### Selecting from crystals that contain mercury by their elastic constants C11

Calculations with PET-OMAD-S, carried out in UPET for one candidate after another, are used to find which of 11 crystals that contain mercury has an elastic constant C11 of 77 GPa within 3 GPa.

As a starting point, the volume per atom of each candidate is taken from earlier calculations and shown in the table.

```
candidate          volume per atom (Å³)
LaHg2 (P6/mmm)                   25.121
Ba2Hg (I4/mmm)                   42.478
K2HgSnTe4 (I-42m)                32.942
Al2HgS4 (I-4)                    22.100
CdHgTeS (R3m)                    29.490
Hg5Te2Se3 (R3m)                  31.144
SrHg2AsP (P4mm)                  27.354
Ba2HgH6 (I4/mmm)                 14.308
Zn3CdHgS5 (R3m)                  21.417
Zn4HgTe5 (R3m)                   29.274
Hg5Te2Se2S (R3m)                 30.350
```

Among crystals that contain mercury, a larger volume per atom has mostly gone together with a lower elastic constant C11 in earlier results, and the search makes use of this.

The first candidate is SrHg2AsP, whose elastic constant C11 comes out at 83 GPa. This is too high, so a crystal with a larger volume per atom comes next: Zn4HgTe5, with 29.274 Å³. It gives 76 GPa. Since this falls within the tolerance, the search is complete and this crystal is the answer.